The aim was to find the biaxial strain in the (0001) plane for which GaInO3 (R-3) has a minimum direct gap of 1.795 eV, to a tolerance of 0.020 eV. Calculations were carried out with revPBE+D3(BJ) in Quantum ESPRESSO 7.5. Prior to these calculations, all structures were relaxed with PBEsol. Runs are available at -2.4, -1.2, 0, +1.2 and +2.4 % and at no other settings.

We began at 0 %, which yielded 2.044 eV.

With the value too high and only one run available, the direction was uncertain, so a second calculation was carried out at -2.4 %. It gave 2.128 eV.

The value departed further from the target, so the search was reversed and a calculation at +1.2 % gave 1.967 eV.

Since the step did not go far enough, the next point was taken beyond it, at +2.4 %, giving 1.783 eV.

With this value inside the tolerance, the search was concluded.

The runs set out above are listed again below, in the order in which they were completed.

<table>
<tr><th>strain (%)</th><th>minimum direct gap (eV)</th></tr>
<tr><td>0</td><td>2.044</td></tr>
<tr><td>-2.4</td><td>2.128</td></tr>
<tr><td>1.2</td><td>1.967</td></tr>
<tr><td>2.4</td><td>1.783</td></tr>
</table>